The question here is which of 10 crystals of the WC type has a density of states near the Fermi level of 1.5 states/eV per atom to within 0.1 states/eV per atom. We calculate the density of states near the Fermi level candidate by candidate with LAK, using VASP 6.6.1. The geometries used throughout were relaxed beforehand with PBE, a different method from the one used for the properties.

We start from the mean atomic mass, known in advance for all candidates:

```
candidate,mean atomic mass (u)
NiPd,82.6
SiC,20.0
AlNi,42.8
CoRh,80.9
TiCo,53.4
CoCu,61.2
NiPt,126.9
NiAu,127.8
MoP,63.5
CoPd,82.7
```

We are guided by earlier results for crystals of the WC type, in which a higher mean atomic mass mostly came with a higher density of states near the Fermi level.

Calculating NiPd first, we find a density of states near the Fermi level of 1.0 states/eV per atom. The result falls short of the target, which points to a higher mean atomic mass. We therefore take NiPt (126.9 u) and obtain 0.8 states/eV per atom. NiPt does not follow the rule of thumb: its result lies further from the target, so the mean atomic mass is not the whole story. The search continues. To bring the result up, we pick a crystal with a higher mean atomic mass, namely NiAu (127.8 u), and obtain 1.5 states/eV per atom. This meets the target of 1.5 states/eV per atom within the tolerance, so the search ends with this crystal.